We search for the biaxial strain in the (001) plane that brings the in-plane stress of WSnO5 (Pmc2_1) to 3.180 GPa ± 0.300 GPa. All runs use PBEsol in Quantum ESPRESSO. Calculations can be done at -1.5, -0.75, +0.75 and +1.5 % only.

A first calculation at −1.5 % yields −2.866 GPa.
The value so far is too low. Since more stretching needs more tensile stress, the next setting is +0.75 %. It gives 1.447 GPa.
From a straight line through the last two points, the target lies at about +1.65 %. The run at +1.5 % gives 3.218 GPa.
This lies within the tolerance. The search stops here, after three runs.